# Finding the pressure that gives CsAu (CsCl type) a chosen volume per atom

For CsAu (CsCl type), we look for the pressure at which the volume per atom comes to 37.12 Å³, within 0.30 Å³. Each run is a calculation with r2SCAN in GPAW. Calculations are available only at the following settings: 0, 1, 2 and 4 GPa.

We start at 0 GPa and obtain 39.33 Å³. The value so far is too high. Since pressure lowers the volume per atom, the next setting should lie on the side this indicates, so we try 2 GPa. It gives 35.29 Å³. If we draw a straight line through the last two results, it meets the target near 1.1 GPa. We run at 1 GPa, the closest setting available, and obtain 37.00 Å³. With this, the target of 37.12 Å³ is met within the tolerance, and the search is complete.